### The formation energy of crystals of space group P4/mmm that contain platinum: a search for a target value

We have 13 crystals of space group P4/mmm that contain platinum. We want one with a formation energy of -0.3016 eV/atom, give or take 0.0500 eV/atom. Each candidate is calculated in turn, using r2SCAN in VASP. Below is the known mean atomic mass of each candidate.

| candidate | mean atomic mass (u) |
|---|---|
| Al3Cu2Pt | 67.19 |
| Al4CuPt | 61.09 |
| Al6CoNi4Pt | 54.22 |
| NiPt2Os | 159.77 |
| Ta6PtRh | 172.96 |
| Sc2PtIr | 119.30 |
| GaPt6Sb | 170.25 |
| PdPtW6 | 175.57 |
| K2PtCl4 | 59.30 |
| GaPt6Bi | 181.15 |
| GaPt6As | 164.39 |
| Ni4Cu5Pt | 74.76 |
| Ta2Al5Pt | 86.49 |

We can use a trend seen in crystals of space group P4/mmm that contain platinum. Those with a higher mean atomic mass mostly have a higher formation energy.

We begin with NiPt2Os. Its calculated formation energy is 0.1889 eV/atom. Above the target, so the next candidate should have a lower mean atomic mass. Ta2Al5Pt, at 86.49 u, gives -0.3248 eV/atom. So this is the crystal that matches the target of -0.3016 eV/atom. The search ends.